**WMoTe2Se2 (Pm): share of Se replaced by Sb required for a specified lattice parameter c**

This search looks for the share of Se replaced by Sb that brings the lattice parameter c of WMoTe2Se2 (Pm) to 13.24 Å, to within 0.03 Å, using PBE+D3(BJ) calculations in the unnamed code. The workflow accepts 0, 6.25, 12.5 and 25 % as settings and no others.

The initial run is made at 25 % and gives 12.94 Å. Only settings on one side of the first run remain, since that run sat at the end of the range and fell below the target. Running 6.25 % gives 13.18 Å. A straight line through the last two runs reaches the target at about 1.6 %. The nearest available setting is 0 %, which gives 13.33 Å. Between 0 % and 6.25 % the result passes the target of 13.24 Å, but both values stay outside the tolerance and no further setting is available. The best result is 13.18 Å, at 6.25 %. A straight line through the two results reaches the target at about 3.7 %.

Each run mentioned so far is listed below, ordered by the time it was made.

```
share replaced (%)	c (Å)
25	12.94
6.25	13.18
0	13.33
```